The task is to find the biaxial strain in the (11-20) plane at which YSc3In4N8 (P3m1) has an effective hole mass of 2.01 mₑ, within 0.04 mₑ, using r2SCAN in VASP. Calculations are available only at the following settings: -3, -2, -1 and 0 %.

The first run, at -3 %, gives 1.25 mₑ. Since the first run sat at the edge of the available settings and fell short, the next run uses -2 % from the remaining side. The result is 1.36 mₑ.

The direction was right and the distance too short. At -1 %, the value is 1.56 mₑ. The last step fell short of the target, so the search continues to 0 %, which gives 1.98 mₑ. With this value inside the tolerance, the search is complete after four runs.